**Share of I replaced by Cl as a means to set the volume per atom of KI (rock salt)**

This section finds the share of I replaced by Cl at which KI (rock salt) has a volume per atom of 43.1 Å³, within 0.6 Å³. The runs use PBE+D3(BJ) in ABINIT. The calculations cover only the settings 0, 25, 50, 75 and 100 %.

The first run, at 25 %, gives 40.7 Å³. This lies below the target. To find the direction, a second run is made at 0 %. The result is 43.1 Å³. This meets the target of 43.1 Å³ within the tolerance. The search is complete.